# Maximum zone-centre phonon frequency without LO shift among crystals of space group R3m

Among 9 crystals of space group R3m, which one has a maximum zone-centre phonon frequency without LO shift of 390.56 cm⁻¹, within 20.00 cm⁻¹? Calculations with PET-MAD-S 1.6 in UPET 0.3.1 check one candidate at a time. We already have the bulk modulus of each candidate from earlier calculations. They are listed below.

```
candidate  bulk modulus (GPa)
Si4Ge7Sn3                  64
Ti2Si3C5                  186
TiVC                      165
HfVCN                     253
Sc3AlInN5                 209
VInC2                     145
Mg2AuN                     89
Mg5Se2S3                   53
HfTi3CN3                  235
```

The rule for crystals of space group R3m is simple. A higher bulk modulus mostly comes with a higher maximum zone-centre phonon frequency without LO shift. So bulk modulus guides the search.

We begin with Ti2Si3C5 and get 846.67 cm⁻¹.

That is too high. So a crystal with a lower bulk modulus is next: Mg5Se2S3, with 53 GPa. It gives 396.35 cm⁻¹.

The result meets 390.56 cm⁻¹. This is the crystal we sought, found after two runs.